This section seeks, among 8 films with (010) faces that contain oxygen, a crystal whose electron affinity equals 4.30 eV to within 0.10 eV, with each candidate calculated in turn using LDA as implemented in SIESTA 5.4.2. Structural relaxation had been performed earlier with PBEsol, and the resulting crystal structures were used as they were.

Previous calculations supply the band gap of all candidates considered here, which are listed in the following table.

| candidate | crystal structure | film | band gap (eV) |
|---|---|---|---|
| BaSrCuO3(010) | Imm2 | 8.1 Å | 0.597 |
| HfTiO4(010) | Pc | 14.8 Å | 2.897 |
| ZrO2(010) | Pca2_1 | 15.2 Å | 3.300 |
| Na2SO4(010) | Fddd | 12.2 Å | 4.314 |
| SiGeN2O(010) | Cc | 11.3 Å | 2.434 |
| HfZn2SnO6(010) | P2_1/c | 5.4 Å | 1.694 |
| Mg5ZnO6(010) | Cmmm | 6.3 Å | 2.628 |
| AuBiO3(010) | Ama2 | 19.8 Å | 0.589 |

For films with (010) faces that contain oxygen, earlier results indicate that a larger band gap mostly comes with a smaller electron affinity. This relation is used to direct the search. The search opens with AuBiO3(010), for which the electron affinity comes to 5.10 eV. With the value too high, the next choice is HfZn2SnO6(010), which has a larger band gap of 1.694 eV and gives 4.68 eV. A straight line through the last two results puts the target at a band gap of about 2.694 eV. Among the remaining candidates, Mg5ZnO6(010) comes nearest, with 2.628 eV, and it gives 2.05 eV. The result is too low, so a candidate with a smaller band gap is needed, and SiGeN2O(010), at 2.434 eV, gives 4.37 eV. The search therefore ends with this crystal, which matches the target of 4.30 eV after four runs.